Tuning the density of states near the Fermi level of YP (rock salt) by share of Y replaced by Zr

At which share of Y replaced by Zr does YP (rock salt) have a density of states near the Fermi level of 0.083 states/eV per atom, to within 0.006 states/eV per atom? We address this with r2SCAN calculations in VASP. Calculations could be carried out at 0, 6.25, 12.5 and 25 % and at no other settings.

The first run, at 25 %, gives 0.194 states/eV per atom.

Since the first setting lies at one end of the range, a result that is too high leaves only one side open. The search moves to 6.25 %. This run gives 0.107 states/eV per atom.

The last two runs suggest, on a straight line, a setting of about 1.1 %. The closest available choice is 0 %, which gives 0.084 states/eV per atom.

This is close enough to the target value of 0.083 states/eV per atom. The search therefore ends.

The following table repeats each run from the text above in sequence.

```
share replaced (%),DOS within 0.4 eV of the Fermi level (states/eV per atom)
25,0.194
6.25,0.107
0,0.084
```